Searching among crystals that contain platinum for a chosen basal-plane product of resistivity and mean free path

The search covers 11 crystals that contain platinum, with the goal of a basal-plane product of resistivity and mean free path of 7.50 ×10⁻¹⁶ Ω m² within 0.10 ×10⁻¹⁶ Ω m². One candidate at a time is calculated with PBE, run in VASP. Previous calculations supply the volume per atom of all candidates, as shown in the table below.

```
candidate  structure  volume per atom (Å³)
NiAg2Pt         P3m1                  15.6
CoNi2Pt          R3m                  12.4
Ni2PdPt         R-3m                  13.5
PtBi       NiAs type                  23.7
Cu2Pt         I4/mmm                  13.2
FeNi2Pt         P3m1                  12.7
Ni2Pt         I4/mmm                  12.6
AlAgPtIr        P4mm                  15.5
Co2NiPt       P4/mmm                  12.2
CoPt          P4/mmm                  13.5
NiPt          P4/mmm                  13.4
```

Earlier results for crystals that contain platinum show that those with a larger volume per atom mostly have a larger basal-plane product of resistivity and mean free path. This trend guides the choice of the next candidate. The first candidate is NiAg2Pt, and its basal-plane product of resistivity and mean free path comes out as 8.63 ×10⁻¹⁶ Ω m². The result lies above the target, so the next choice is Cu2Pt, with a smaller volume per atom of 13.2 Å³. This gives 7.55 ×10⁻¹⁶ Ω m². That value is close enough to the target of 7.50 ×10⁻¹⁶ Ω m², so this crystal is the one sought.